### Memo: share of Si replaced by Ge needed to reach a target volume per atom for W2MoSi6 (C222)

Question: at which share of Si replaced by Ge does the volume per atom of W2MoSi6 (C222) reach 14.80 Å³, within 0.09 Å³? Calculations with PBEsol in SIESTA are used to answer it. Only the following settings can be checked: 0, 16.7, 50, 83.3 and 100 %.

Run 1 was made at 50 % and gave 14.22 Å³. A second point is needed to find the direction, as the value is too low. At 0 % it is 13.37 Å³. On a linear estimate the target lies at about 84 %. Running at the nearest available setting, 83.3 %, yields 14.84 Å³. This lies within tolerance of the target of 14.80 Å³, and the search ends after three runs.